There are 13 crystals that contain niobium to choose from. We want a longitudinal speed of sound of 6.86 km/s, with a tolerance of 0.10 km/s. UPET 0.3.1 computes one candidate at a time with PET-MAD-S 1.6.

The mean nearest-neighbour distance of every candidate is known from earlier calculations. It is shown below.

```
candidate   structure  mean nearest-neighbour distance (Å)
Nb4As3P            C2                               2.5836
Hf3Nb3CN5        P2/m                               2.2125
HfNb5N6           R32                               2.2103
TaNbSiGe         Pmmm                               2.6084
NbPtMo2      P4_2/mmc                               2.5789
NbW2Mo             Pm                               2.7525
Ta3Nb          P4/mmm                               2.8699
NbPtIrRu         P4mm                               2.6953
NbSi2C3          P3m1                               1.9288
NbMoCN           Pmm2                               2.2016
NbAlPtRu         P4mm                               2.6232
Hf3Ti2NbN6       Amm2                               2.1620
Zr2TiNbN4       P-6m2                               2.2098
```

Earlier results for crystals that contain niobium show a pattern. Those with a larger mean nearest-neighbour distance mostly have a lower longitudinal speed of sound. This guides the choice. Hf3Nb3CN5 is calculated first. Its longitudinal speed of sound is 5.91 km/s. Too low. The next candidate needs a smaller mean nearest-neighbour distance. We take NbSi2C3, at 1.9288 Å. The result is 8.96 km/s. A straight line through the last two results puts the target at a mean nearest-neighbour distance of about 2.1241 Å. Among those left, Hf3Ti2NbN6 comes nearest, at 2.1620 Å. It gives 6.28 km/s. Final step: no candidate qualifies. The results so far call for a mean nearest-neighbour distance between 1.9288 Å and 2.1620 Å. The search rule points to the same range. None of the candidates not yet tried lies there. Of all three runs, the closest result was 6.28 km/s, for Hf3Ti2NbN6.